## Finding the pressure that gives AlN (wurtzite) a chosen minimum direct gap

At which pressure does the minimum direct gap of AlN (wurtzite) reach 4.626 eV, within 0.030 eV? Calculations with PBEsol in Quantum ESPRESSO answer this. The choice is limited to 0, 5, 10, 15 and 20 GPa, since runs are possible only there.

Starting at 0 GPa, the value is 4.076 eV. Too low at the end of the range: the first run leaves only one side to search. Running 5 GPa next gives 4.271 eV. By a straight line through the last two points the target lies at about 14.1 GPa. The run at 15 GPa, nearest to it, gives 4.617 eV. This meets the target of 4.626 eV within the tolerance after three runs.